The question addressed here is which of 10 crystals of space group Cmm2 reaches a minimum direct gap of 1.886 eV, allowing a deviation of 0.070 eV. Candidates were calculated singly with PBE in CP2K. The table below gives, for each candidate, the mean nearest-neighbour distance obtained in earlier calculations.

| candidate | mean nearest-neighbour distance (Å) |
|---|---|
| Zn3CdTe2S2 | 2.506 |
| Si5GeSn2 | 2.468 |
| HfSiSn2O8 | 1.928 |
| WMoO6 | 1.777 |
| HfSi2GeO8 | 1.833 |
| TaCu3Se2S2 | 2.370 |
| Al2In2SbP3 | 2.500 |
| TiSiSn2O8 | 1.904 |
| Si7Ge | 2.369 |
| ZrSi2GeO8 | 1.836 |

In earlier results for crystals of space group Cmm2, crystals with a larger mean nearest-neighbour distance have mostly shown a smaller minimum direct gap. This observation is used to choose among the candidates.

The value obtained for Si7Ge, the starting candidate, is 0.551 eV. The value lies below the target. HfSi2GeO8, whose mean nearest-neighbour distance is smaller at 1.833 Å, is therefore calculated next and gives 2.259 eV. The last two results define a straight line. It reaches the target at a mean nearest-neighbour distance of about 1.950 Å. Among those left, HfSiSn2O8 is closest, at 1.928 Å, and gives 1.549 eV. Linear estimate from the last two points: target at a mean nearest-neighbour distance of about 1.883 Å. Closest remaining candidate: TiSiSn2O8, at 1.904 Å. Result: 1.869 eV. Since the value is within the tolerance, this crystal is identified as the one sought, and no further candidates need to be examined.